Using WC in FLEUR, we calculate the band gap of candidates from a set of 12 crystals that contain sulfur, one at a time, until one lies within 0.070 eV of 1.650 eV. The geometries come from an earlier relaxation with PBEsol. Before starting, here is the mean atomic mass of every candidate, taken as known.

```
candidate          mean atomic mass (u)
ZrS2 (Fd-3m)                         52
LiScS2 (R-3m)                        29
Tl3SbS3 (R3m)                       119
CeS (rock salt)                      86
CaMgSO (R3m)                         28
Sn2TeS3 (R-3m)                       77
TlBiS2 (R-3m)                       119
AlInS3 (R3c)                         48
AlCd2AgS4 (I-42m)                    61
Cu3TeS3Cl (R3m)                      56
Cd2Pb2SeS3 (P3m1)                   102
AlAgS2 (R3m)                         50
```

Within crystals that contain sulfur, earlier results link the two properties. Crystals with a higher mean atomic mass mostly have a smaller band gap, and we pick the next candidate with this in mind.

1. We start with CeS, which gives 0.000 eV.
2. To bring the result up, we choose CaMgSO, whose mean atomic mass of 28 u is lower. Its result is 2.127 eV.
3. A linear estimate from the last two results points to a mean atomic mass of roughly 41 u. The closest candidate left is AlInS3, at 48 u, which gives 1.582 eV.

AlInS3, with 1.582 eV, meets the target of 1.650 eV. That took three runs.